Target minimum direct gap for GeS (Pnma): search over number of layers

Goal: a minimum direct gap of 2.5 eV for GeS (Pnma), within 0.1 eV, by varying the number of layers. All runs use HSE06@PBE in GPAW 26.7.0. The structures were relaxed beforehand with rev-vdW-DF2. The available settings are 1, 2, 3 and 4 layers. Runs at other settings are not possible.

Run 1 at 4 layers: 1.9 eV. The first run was made at an end of the range, and its value falls short of the target. This leaves settings on one side only, and 3 layers, run next, gives 2.0 eV.

The last step went the right way but not far enough, so the next run is at 2 layers, further on. It gives 2.1 eV. Not far enough yet. The run at 1 layer, further in the same direction, gives 2.5 eV. That is close enough to 2.5 eV, and no further runs are made.